At which biaxial strain in its plane does the band gap of MoO3 (single layer) reach 1.900 eV, within 0.020 eV? We answer this with PBE calculations in VASP. Before these calculations, we relax all crystal structures with PBEsol. The available runs cover 0, +0.75, +1.5 and +2.25 % and no other settings.

We start at 0 % and obtain 1.681 eV.

The first run uses a setting at the end of the available range and gives a value that is too low. Only settings on one side remain, so the next run uses +1.5 %, which gives 1.913 eV. This lies within the tolerance of the target, so the search ends here.